We want to know the share of N replaced by C at which Hf3Nb5N8 (Amm2) has a formation energy of -0.95 eV/atom, to within 0.03 eV/atom. The runs below were done with r2SCAN in GPAW. Results can be looked up for the settings 0, 25, 62.5, 87.5 and 100 %, but not for any intermediate setting.

A first calculation at 62.5 % yields -1.12 eV/atom. That is too low, and one run alone does not show which way to go, so a second run is made at 87.5 %. It gives -0.97 eV/atom. The result lies within the tolerance, and no further runs are needed.